# Search among crystals with the antifluorite structure for a target density of states near the Fermi level

Among 11 crystals with the antifluorite structure, a density of states near the Fermi level of 0.484 states/eV per atom (tolerance 0.010 states/eV per atom) is sought. Each candidate is calculated in turn with PW91 using FLEUR MaX-R8.1. Before these calculations, all structures were relaxed with PBEsol.

The following table gives the known mean atomic mass of every candidate.

```
candidate,mean atomic mass (u)
Al2Pt,83
Rh2P,79
Mg2Cd,54
Mg2Zn,38
Ni2P,49
Mg2Sb,57
In2Au,142
Ga2Cu,68
Ir2P,138
Al2Au,84
Ga2Au,112
```

Trend from earlier results, limited to crystals with the antifluorite structure: higher mean atomic mass, mostly lower density of states near the Fermi level. Candidates are picked accordingly.

1. For Al2Pt, the first candidate, the density of states near the Fermi level comes out as 0.393 states/eV per atom.
2. The value is below the target, so Ga2Cu comes next. Its mean atomic mass, 68 u, is lower, and its result is 0.311 states/eV per atom.
3. With Ga2Cu, the result went the wrong way, so the mean atomic mass is not all that counts. The search goes on from here. To bring the value up, Mg2Zn is taken next, with a lower mean atomic mass of 38 u. It gives 0.479 states/eV per atom.

The target value 0.484 states/eV per atom is met by this crystal, and the search stops.